The target is a maximum zone-centre phonon frequency without LO shift of 349.90 cm⁻¹ for AlRu (CsCl type), with a tolerance of 2.00 cm⁻¹. The setting varied is the shear strain between [110] and [001]. Each run uses PBEsol in CP2K. Runs were possible only at the settings 0, +1.5, +3 and +4.5 %.

The starting point is 0 %. It gives 321.90 cm⁻¹.
Since the first setting lies at one end of the range, a result that is too low leaves only one side open. The search moves to +1.5 %. This run gives 332.66 cm⁻¹.
A linear estimate from the last two points puts the target near +3.9 %. We run at +4.5 %, the closest setting available. The result is 354.74 cm⁻¹.
The target lies between the results at +1.5 % and +4.5 %. The next run is at +3 %, between them. It gives 343.55 cm⁻¹.
The settings +3 % and +4.5 % are neighbours, and their results bracket the target of 349.90 cm⁻¹. Both results miss the tolerance. The closest result, 354.74 cm⁻¹, comes from +4.5 %. Interpolating linearly between the two gives an estimate of about +3.9 %.